We determine the share of Se replaced by S at which SiSe2 (Ibam) attains a volume per atom of 26.265 Å³ to within 0.200 Å³, using PBE+D3(BJ) in GPAW. The accessible settings are restricted to 0, 25, 50, 75 and 100 %.

The first run, at 75 %, gives 24.553 Å³. This is too low, and one run does not show which direction raises it. A second run at 50 % gives 25.377 Å³. A linear estimate from the last two points places the target near 23 %. We run the closest setting, 25 %, and obtain 26.168 Å³. This value falls inside the tolerance, which concludes the search.